Calculations with r2SCAN in VASP were used to find the pressure at which the lattice parameter a of Ti2GeSnO8 (P3) came to 5.130 Å, to within 0.040 Å. Runs were available for 0, 1.5, 3 and 6 GPa, and only for these.

At 0 GPa, the starting point, the result was 5.700 Å.
3 GPa was run next and gave 5.240 Å. It lay on the side indicated by physics, since pressure usually shortens the lattice parameters and the value so far had been too high.
Since the last step had not gone far enough, the search continued to 6 GPa. The result was 5.062 Å.
For the target of 5.130 Å, the search stopped at the neighbouring settings 3 GPa and 6 GPa, whose results lay on opposite sides of it and outside the tolerance. Of these, 6 GPa came closer, with 5.062 Å. A straight-line estimate between the two gave about 4.9 GPa.